This page records a search among 13 crystals that contain selenium for a minimum direct gap of 0.26 eV (tolerance 0.05 eV). Calculations were done one by one with r2SCAN+D3(BJ) in VASP. Earlier calculations already give the mean nearest-neighbour distance for all candidates. Here they are:

\begin{tabular}{lr}
\hline
candidate & mean nearest-neighbour distance (Å) \\
\hline
In4TeSeS2 (P3m1) & 2.637 \\
Zn2SeO (P-4m2) & 2.168 \\
CdSe4S (Pmn2\_1) & 2.349 \\
CdSe (zinc blende) & 2.644 \\
GeSn3Se8 (P2/m) & 2.648 \\
W5Se4S6 (Cm) & 2.435 \\
WMoSe4 (P-3m1) & 2.528 \\
Mo2Se3S (P-6m2) & 2.495 \\
In4SeS3 (P1) & 2.569 \\
BeSe (wurtzite) & 2.223 \\
CdSe (NiAs type) & 2.841 \\
Sc3SbTe4Se2 (Pm) & 2.792 \\
Sb2Te2Se (P-1) & 2.928 \\
\hline
\end{tabular}

For crystals that contain selenium, earlier results point to a pattern: a larger mean nearest-neighbour distance usually comes with a smaller minimum direct gap. That is what I went by here.

1. The search starts at W5Se4S6, whose minimum direct gap is 1.54 eV.
2. To bring the value down I chose GeSn3Se8, with a larger mean nearest-neighbour distance (2.648 Å). It gives 0.57 eV.
3. That is too high, so next is a crystal with a larger mean nearest-neighbour distance: Sc3SbTe4Se2, with 2.792 Å. It gives 0.83 eV.
4. For Sc3SbTe4Se2 the value went the wrong way despite its mean nearest-neighbour distance. The rule of thumb does not hold every time, and I carried on. To bring the value down I chose Sb2Te2Se, with a larger mean nearest-neighbour distance (2.928 Å). It gives 0.27 eV.

That matches the target of 0.26 eV within the tolerance, so this crystal is the one, found after four runs.